**The ionisation energy of films that contain indium and a search for a target value**

The task is to find which of 14 films that contain indium comes to an ionisation energy of 4.90 eV, allowing 0.03 eV. The candidates are calculated with r2SCAN in the unnamed plane-wave code, one at a time. For the relaxation of the crystal structures, PBE was used, a different method from the one behind these values.

Earlier calculations give the band gap for every candidate, as shown in the following table.

| candidate | crystal structure | film | band gap (eV) |
|---|---|---|---|
| GaIn2Sb2As(010) | Cm | 6.7 Å | 0.6 |
| Ga3InSb4(11-20) | R3m | 11.2 Å | 0.7 |
| GaInAsN(11-20) | R3m | 5.6 Å | 0.3 |
| ScAlIn2N4(010) | Cm | 5.2 Å | 1.0 |
| In2CO(11-20) | R3m | 3.7 Å | 0.6 |
| GaIn3N4(010) | Cm | 5.2 Å | 0.7 |
| In5As2P3(010) | Cm | 8.6 Å | 1.3 |
| GaIn4Sb5(11-20) | R3m | 9.3 Å | 0.9 |
| Al2Ga2InSb5(11-20) | R3m | 8.9 Å | 1.0 |
| GaInAs2(11-20) | R3m | 10.6 Å | 1.0 |
| Ga5InAs3P3(10-10) | P31m | 18.1 Å | 1.3 |
| AlInO3(11-20) | R3m | 8.2 Å | 1.9 |
| Ga3InP4(11-20) | P3m1 | 9.9 Å | 1.8 |
| Ga3InN4(010) | Cm | 5.0 Å | 1.1 |

Previous results for films that contain indium indicate that the ionisation energy is mostly higher where the band gap is larger. This relation guided the search.

Starting with In2CO(11-20), the ionisation energy comes out as 5.16 eV.

Since the result is above the target, a crystal with a smaller band gap is chosen next. This is GaInAsN(11-20), whose band gap is 0.3 eV, and it gives 4.90 eV.

The result is within the tolerance, which means this crystal is the answer, found after two runs.